For Si3GeC2 (I-4m2), we look for the thickness of a film with (100) faces at which the surface energy equals 1.38 J/m² to within 0.01 J/m². Each run uses PBEsol in Quantum ESPRESSO. We can run the calculation at 4.9, 6.5, 8.2 and 9.8 Å, but not at any other setting.

A first run at 8.2 Å yields 1.34 J/m². Too low, but a single run does not tell us the direction. At 6.5 Å the result is 1.37 J/m². With this, the target is met and the search is complete.